Finding the thickness of a film with (10-10) faces that gives CdTe (wurtzite) a target electron affinity

I wanted to find the thickness of a film with (10-10) faces at which CdTe (wurtzite) has an electron affinity of 3.44 eV, give or take 0.03 eV, and used r2SCAN in VASP 6.6.1 to get there. Runs are only possible at 4, 7.9, 11.9 and 15.8 Å, so I'll stick to those.

I started at 7.9 Å and got 3.76 eV.

The value is above the target, and with a single point I can't tell the direction, so I tried 4 Å next, which gives 3.42 eV. That is within the tolerance, so I stopped there.